## AlS (P6_3/mmc): finding the pressure for a given lattice parameter c

The lattice parameter c of AlS (P6_3/mmc) is to be brought to 15.91 Å, within 0.06 Å, by choosing the pressure. Each run is an r2SCAN+rVV10 calculation in the unnamed code. The runs are restricted to 0, 1.5, 3 and 6 GPa, and no other settings are available.

We start at 6 GPa and obtain 14.78 Å. At present the value is too low. It is known that pressure usually shortens the lattice parameters, so the search moves to 3 GPa. This gives 15.14 Å. Not far enough yet. Going on to 1.5 GPa gives 15.42 Å. Linearly, the target would lie at about -1.1 GPa. The closest setting available is 0 GPa. It gives 15.89 Å. This meets the target: at 0 GPa the value is 15.89 Å, against 15.91 Å, after four runs.